To find which of 9 crystals that contain tungsten reaches a transverse speed of sound of 3.00 km/s (within 0.03 km/s), candidates were run one by one with PET-OMat-S in UPET 0.3.1.

Below are the candidates with their volume per atom, obtained in earlier calculations.

```
candidate,structure,volume per atom (Å³)
HfWB,P3m1,14.84
ZnCd2WN4,Pc,14.67
Nb3Co6AgW3,Cm,13.85
Ta2W3Mo,Cmm2,16.73
ZrHf2W3N6,P-6,11.83
Nb5W3,Cmm2,17.41
Co5IrWMo,Amm2,12.14
TiCoRuW,P4mm,14.02
HfCrW2N2,P4mm,12.00
```

As earlier results for crystals that contain tungsten show, a larger volume per atom usually means a lower transverse speed of sound. Candidates are chosen with this in mind. Run 1: Nb5W3, with 2.01 km/s. Next, Co5IrWMo, picked for its smaller volume per atom of 12.14 Å³ because the last value was too low. It returns 3.19 km/s. Next, Nb3Co6AgW3, picked for its larger volume per atom of 13.85 Å³ because the last value was too high. It returns 2.82 km/s. Search status: closed without a match. Based on the results so far and the rule guiding the search, the wanted crystal should have a volume per atom between 12.14 Å³ and 13.85 Å³. None of the untried candidates falls in that range. The closest result was that of Nb3Co6AgW3, at 2.82 km/s.